The task is to find, among 14 crystals of space group P4/mmm that contain nitrogen, one with a band gap of 1.31 eV, to within 0.05 eV. Each candidate is calculated separately with HSE06 in VASP. All structures were first relaxed with PBEsol. Only then were the listed properties calculated, with a different method. Before the search begins, the mean atomic mass is already available for every candidate, as shown below.

| candidate | mean atomic mass (u) |
|---|---|
| HfRuN2 | 76.9 |
| Hf5TiN6 | 85.4 |
| Sc3GaN4 | 32.6 |
| Sc2AlInN4 | 36.0 |
| HfCrN2 | 64.6 |
| Mg3BN3 | 18.0 |
| Sc5GaN6 | 31.5 |
| Sc3InN4 | 38.2 |
| AgAu2N | 129.0 |
| YSc2AlN4 | 32.7 |
| YScN2 | 40.5 |
| Gd4BiSbN4 | 101.6 |
| ZrHf3N4 | 85.3 |
| NbCrN2 | 43.2 |

Within crystals of space group P4/mmm that contain nitrogen, the band gap has mostly been smaller where the mean atomic mass is higher, according to earlier results. This rule, limited to crystals of space group P4/mmm that contain nitrogen, steers the choice of candidates. We begin with AgAu2N. Its band gap comes out as 0.63 eV. The result falls short, and the next choice is Gd4BiSbN4, whose mean atomic mass of 101.6 u is lower. It yields 0.00 eV. The result for Gd4BiSbN4 moved away from the target, against the rule of thumb, so the mean atomic mass is not all that counts. The search continues. Since the result lies below the target, we turn to a crystal with a lower mean atomic mass. This is Sc3InN4, at 38.2 u, and it gives 1.33 eV. That is within the tolerance of the target, and this crystal is the one we wanted.